The aim is to find the share of Ge replaced by Si at which the formation energy of Ge5Sn3 (R3) reaches 0.25 eV/atom, within 0.01 eV/atom. Calculations with PBE in GPAW answer this. Only the settings 0, 20, 60, 80 and 100 % are accessible in the calculations.

The search begins at 80 %, which gives 0.28 eV/atom. The result lies above the target. To find the direction, a second run follows at 20 %, giving 0.18 eV/atom. A linear estimate puts the target at roughly 62 %. The nearest setting, 60 %, gives 0.25 eV/atom. This result lies within the tolerance, so the search ends here.